At what pressure does the mean nearest-neighbour distance of Fe2NiPd (P3m1) reach 2.487 Å, within 0.004 Å? We answer this with EAM calculations in LAMMPS. The calculations can be done at 0, 5, 10 and 15 GPa. No other settings are available.

We start at 5 GPa. The result is 2.515 Å. The last value was too high. Since pressure usually brings the atoms closer together, the right move is toward 10 GPa. The result there is 2.486 Å. That is within the tolerance, so the search stops here. If we interpolate between the runs, the value hits exactly 2.487 Å at about 9.83 GPa.